Search over biaxial strain in the (100) plane for a chosen volume per atom of HfCoNiSi2 (I-4m2)

For HfCoNiSi2 (I-4m2), the biaxial strain in the (100) plane is sought at which the volume per atom comes to 13.20 Å³ (within 0.02 Å³). Calculations with PBEsol in the unnamed code were used for this. It should be kept in mind that calculations are possible at -1.5, -0.75, 0, +0.75 and +1.5 % and at no other settings.

At -1.5 %, a value of 12.91 Å³ is obtained. The value so far is too low. Since stretching a crystal usually gives it more volume, the next run uses 0 %, which gives 13.11 Å³. A linear estimate from the last two runs puts the target at about +0.68 %. The closest setting available, +0.75 %, was used and gives 13.21 Å³. The result is close enough to the target of 13.20 Å³, and three runs were needed in total.